The density across crystals of space group P4mm and how to locate a target value

Here we search 12 crystals of space group P4mm for a density of 6.75 g/cm³ within 0.20 g/cm³. We run PBEsol calculations in VASP, one candidate after the other.

To guide the search we use the mean atomic mass, already known for each candidate and listed below.

```
candidate    mean atomic mass (u)
TiCoNiCu                    57.26
MnFeCoNi                    57.10
Mn3GaCo3Pb                  77.32
InAuSeS                    105.71
CoNiSb2O6                   45.71
HfTi2NbN4                   52.89
NbAlCoRu                    69.97
Mg2In3As3                   77.23
TiNbPtRu                   109.23
Ti2Al3IrRu4                 77.32
NbCuPtRu                   113.15
HfSnPb2O6                   80.76
```

Among crystals of space group P4mm, a higher mean atomic mass has mostly gone with a higher density in earlier results. This tells us where to look first. For TiCoNiCu, our first candidate, the calculation gives 8.05 g/cm³. Too high. We therefore choose CoNiSb2O6, with a lower mean atomic mass of 45.71 u, and obtain 6.85 g/cm³. This crystal meets the target of 6.75 g/cm³ within the tolerance, so it is the one we were looking for. The search took two runs.